### A target minimum direct gap sought across crystals of two elements

Out of 10 crystals of two elements, the search looks for one with a minimum direct gap of 4.4 eV ± 0.1 eV. Each candidate is calculated in turn with LDA in GPAW 26.7.0. The crystal structures were relaxed beforehand with r2SCAN. For every candidate, the mean atomic mass is available in advance, as shown here.

```
candidate	structure	mean atomic mass (u)
TiO2	C2/m	26.6
OsS2	Pnnm	84.8
AlP	zinc blende	29.0
Si9Sn	I-4	37.1
CrSi2	P6_422	36.1
TlI	CsCl type	165.6
SnO2	P6_222	50.2
Si3N4	P6_3/m	20.0
SiO2	P6_222	20.0
Ge7C5	R3	47.4
```

For crystals of two elements, earlier results indicate that mean atomic mass and minimum direct gap mostly move in opposite directions. Candidates with a higher mean atomic mass are therefore expected to have a smaller minimum direct gap. Calculated first, CrSi2 has a minimum direct gap of 0.5 eV. Too low, so the search moves to a lower mean atomic mass. Si3N4, with 20.0 u, gives 4.4 eV. As the result falls within the tolerance, this crystal is the one the search was for.